Adjusting the share of Te replaced by Se to obtain a given lattice parameter a in BeTe (zinc blende)

At which share of Te replaced by Se does the lattice parameter a of BeTe (zinc blende) come to 5.6457 Å, within 0.0200 Å? I answered this with calculations using PET-MAD-S 1.6 in UPET. Only 0, 25, 50, 75 and 100 % can be used as settings.

A first run at 75 % results in 5.2912 Å. The first result lies below the target. To find out which way to go, I made a second run at 25 % and obtained 5.5370 Å. Drawing a straight line through the two most recent results puts the target at roughly 3 %. The nearest setting I can use is 0 %. It gives 5.6593 Å. This is within the tolerance of the target, so I stopped the search here.